Crystals that contain arsenic screened for mean nearest-neighbour distance

The task is to find, among 13 crystals that contain arsenic, one with a mean nearest-neighbour distance of 2.408 Å, within 0.020 Å. Candidates are calculated one by one with GFN1-xTB in tblite.

The table lists the mean atomic mass of each candidate, which is already known:

| candidate | structure | mean atomic mass (u) |
|---|---|---|
| GaIn4As3P2 | R3m | 81.6 |
| B2AsP | P3m1 | 31.9 |
| Al5GaAs3P2N | Cm | 42.1 |
| Ga5InAs3P3 | Cm | 65.1 |
| Al3InAsP3 | R3m | 45.5 |
| AlGa2In3As6 | P3m1 | 80.0 |
| Al2Ga2SbAs3 | Amm2 | 67.5 |
| In7As6P | R3m | 91.7 |
| Al8As5P3 | P2 | 42.7 |
| Ga4AsP3 | P-4m2 | 55.8 |
| Ga2InAs3 | C222 | 79.8 |
| Ga3As2P | I-4m2 | 65.0 |
| B5As2P3 | C2 | 29.7 |

We rely on a trend seen in crystals that contain arsenic. There, the mean nearest-neighbour distance is mostly larger when the mean atomic mass is higher. The trend applies only to crystals that contain arsenic.

Al2Ga2SbAs3 is calculated first and gives 2.454 Å. Since the result is too high, the next choice is Ga3As2P, with a lower mean atomic mass of 65.0 u. The calculation gives 2.471 Å. With Ga3As2P, the value went the wrong way. The mean atomic mass alone does not decide the outcome. We go on. Since the result is too high, the next choice is Ga4AsP3, with a lower mean atomic mass of 55.8 u. The calculation gives 2.450 Å. The last two results, joined by a straight line, suggest a mean atomic mass of about 37.4 u. Next is Al5GaAs3P2N, whose mean atomic mass of 42.1 u comes nearest. It gives 2.258 Å. By a linear estimate, the target corresponds to a mean atomic mass of about 52.8 u. Among those left, Al3InAsP3 (45.5 u) is closest. The calculation gives 2.410 Å. This crystal meets the target. No further candidates are needed.